### Searching crystals of space group Cm for a wanted shear modulus

Let's search 15 crystals of space group Cm for one whose shear modulus comes to 176.76 GPa, within 3.00 GPa, calculating one candidate at a time with SevenNet-l3i5 in SevenNet 0.13.0.

So we start from what earlier calculations give for the volume per atom of each candidate:

| candidate | volume per atom (Å³) |
|---|---|
| Na4SiGeS6 | 25.2 |
| W2MoC3 | 10.6 |
| Mg2TiSn3O10 | 13.1 |
| Y4AlGaN6 | 15.6 |
| Ge5Te3SeS | 26.1 |
| MgZnCd3Te5 | 34.6 |
| Al4As3P | 22.7 |
| La4SeS3O4 | 20.0 |
| CoNiPd2 | 13.4 |
| Cd4TeSeS2 | 29.5 |
| WMoSi2Ge2 | 14.5 |
| ZrTa2CN2 | 12.6 |
| Hf6CoNi3Si6 | 15.3 |
| Sc3InO6 | 12.7 |
| MgCd2Hg3O6 | 16.9 |

Earlier results for crystals of space group Cm show that those with a larger volume per atom mostly have a lower shear modulus, so we use that to choose. We start with Na4SiGeS6, whose shear modulus comes out as 9.90 GPa. This undershoots. The search turns to W2MoC3, whose volume per atom is smaller at 10.6 Å³. The result is 174.99 GPa. So this is the crystal we were looking for.